Using the unnamed code with PBEsol, we search for the biaxial strain in the (0001) plane that gives Ga2O3 (R-3c) a band gap of 2.996 eV, accepting any result within 0.040 eV of this value. Runs are available at -2.4, -1.2, 0, +1.2 and +2.4 % and at no other setting.

At 0 %, the starting point of the search, the result is 2.696 eV. The result lies below the target. One run alone does not reveal the direction in which to move, so we try +1.2 % next and obtain 2.493 eV. The last step went the wrong way, so the next run is made on the other side, at -1.2 %, and gives 2.868 eV. Fitting a straight line to the last two results suggests a setting of about -2.0 %. The run at -2.4 %, which is closest to this estimate, gives 3.005 eV. That is close enough to the target, so the search stops at this point, having taken four runs.

The following table gives every run of the procedure in the sequence in which it was performed.

```
strain (%),band gap (eV)
0,2.696
1.2,2.493
-1.2,2.868
-2.4,3.005
```